**Worked solution: matching the volume per atom of Ag3W4 (Fmm2) by choice of strain along [001] under uniaxial stress**

I want the strain along [001] under uniaxial stress at which Ag3W4 (Fmm2) has a volume per atom of 16.608 Å³, to within 0.010 Å³. To find it, I run SevenNet-l3i5 calculations in SevenNet. The settings available to me are -4.5, -3, -1.5 and 0 %, and nothing in between.

A first run at 0 % yields 16.806 Å³. With the value too high, I use the fact that stretching a crystal usually gives it more volume and pick -1.5 % next. This gives 16.732 Å³.

I draw a straight line through the last two results. It meets the target near -4.0 %, so I run at -4.5 %, the closest setting, and get 16.605 Å³. With this I have met the target of 16.608 Å³ after three runs.